We look for the strain along the line at right angles to a shortest lattice vector under uniaxial stress that brings the mean nearest-neighbour distance of W2SeS3 (single layer) to 2.4204 Å, with a tolerance of 0.0003 Å, using PBEsol calculations in GPAW. The set of available settings is limited to -1, -0.5, 0, +0.5 and +1 %.

The first run, at 0 %, gives 2.4176 Å.

The current value is too low, and stretching a crystal usually moves its atoms apart. This points towards +0.5 %, where the result is 2.4194 Å.

A linear estimate from the last two runs puts the target at about +0.78 %. The nearest setting we can use is +1 %, giving 2.4202 Å.

The target of 2.4204 Å is met within the tolerance, and the search ends here.